The task is to find the share of As replaced by P at which AlAs (zinc blende) has a bulk modulus of 87 GPa, within 1 GPa. Calculations with PBEsol, run in Quantum ESPRESSO 7.5, provide the answer. The available runs cover 0, 25, 50, 75 and 100 % and nothing in between.

Starting from 0 %, the calculation gives 72 GPa. The search began at one boundary of the settings, where the value proved too low. Moving to the only side left, it tries 50 % and finds 79 GPa. The result is closer, but not yet at the target, so we continue to 75 % and get 83 GPa. Treating the change between the last two runs as linear, we expect the target near 100 %. The run at 100 %, the nearest available, gives 87 GPa. This result falls inside the tolerance, and the search stops here.